The aim was to find the volume per atom that brings the pressure of Cu (fcc) to 3.4 GPa, within 1.0 GPa. I calculated it with revPBE in VASP 6.6.1. The answer has to come from runs at 10.788, 11.102, 11.338, 11.574, 12.047, 12.259, 12.283 and 12.519 Å³, as I cannot run at any other setting.

I started at 11.102 Å³, which gives 17.2 GPa. The current value is too high. From physics, a smaller volume means a higher pressure. The next setting is therefore 11.574 Å³, and there the value is 9.1 GPa. Taking the last two runs and joining them by a straight line gives about 11.906 Å³ for the target. Running 12.047 Å³, the closest available, gives 2.9 GPa. With this result the search is finished, after three runs in total.